Among 10 crystals of space group Pmma, which one has a formation energy of -1.48 eV/atom? The tolerance is 0.03 eV/atom. Candidates are calculated one after another with PBEsol in VASP. Each candidate's mean atomic mass is already known. The table below shows these values.

| candidate | mean atomic mass (u) |
|---|---|
| CuAuSn2 | 124.5 |
| NdAl4Co | 51.9 |
| RuW | 142.5 |
| NbWCO | 76.2 |
| Nb2Co2CuAg | 79.2 |
| WTeO6 | 50.9 |
| AsTe2I | 114.3 |
| MnPtSe2 | 102.0 |
| ZrAlFe4 | 56.9 |
| Ni3AuSn4 | 106.0 |

The choice of candidates follows a trend seen in earlier results for crystals of space group Pmma. In these, a higher mean atomic mass usually comes with a higher formation energy.

Candidate one is Ni3AuSn4. Its calculated formation energy is -0.27 eV/atom.

The target is lower than this result. A candidate with a lower mean atomic mass is therefore chosen. WTeO6, at 50.9 u, gives -1.49 eV/atom.

The tolerance is met by this crystal. The search took two runs in total.